A screen of crystals of space group Cm by volume per atom

Which of 10 crystals of space group Cm has a volume per atom of 25.4 Å³, within 0.7 Å³? The volume per atom is calculated with PET-OMat-S in UPET, one candidate at a time. The table below lists each candidate with its mean atomic mass, which is known in advance.

| candidate | mean atomic mass (u) |
|---|---|
| Cd4Te3Se | 114 |
| Al6Co2RhRu3 | 57 |
| Si5SnC4 | 31 |
| Ga2In3BN6 | 48 |
| AlGa5As6 | 69 |
| Ga3InAsP3 | 61 |
| Nb3Te5Se | 111 |
| Fe3CoNiPd | 65 |
| CoNiPt6Si4Ge4 | 106 |
| Al3InSb3As | 79 |

Within crystals of space group Cm, the volume per atom has mostly been larger where the mean atomic mass is higher, according to earlier results. This rule, limited to crystals of space group Cm, steers the choice of candidates.

1. We begin with Ga2In3BN6. Its volume per atom comes out as 12.7 Å³.
2. That is too low, so the next candidate has a higher mean atomic mass: CoNiPt6Si4Ge4, with 106 u. It gives 15.2 Å³.
3. Because this is too low, we try Cd4Te3Se, which has a higher mean atomic mass (114 u), and obtain 34.7 Å³.
4. The last two points, on a straight line, reach the target at a mean atomic mass near 110 u. The nearest candidate still untried is Nb3Te5Se (111 u), which gives 25.4 Å³.

This is close enough to 25.4 Å³, so this crystal is the answer to the search.